**Finding the biaxial strain in the (0001) plane that sets the density of Al4Te2SeS (P3m1)**

Goal: find the biaxial strain in the (0001) plane that gives Al4Te2SeS (P3m1) a density of 3.79 g/cm³, to within 0.01 g/cm³. Each run is a PBE+D3(BJ) calculation in GPAW. We can only run the calculations at -1.6, -0.8, 0, +0.8 and +1.6 %.

At 0 %, the first run gives 3.71 g/cm³. So far the result is too low. We know that stretching a crystal usually lowers its density. This points to -1.6 %, which gives 3.79 g/cm³. This lies within the tolerance of the target. The search took two runs.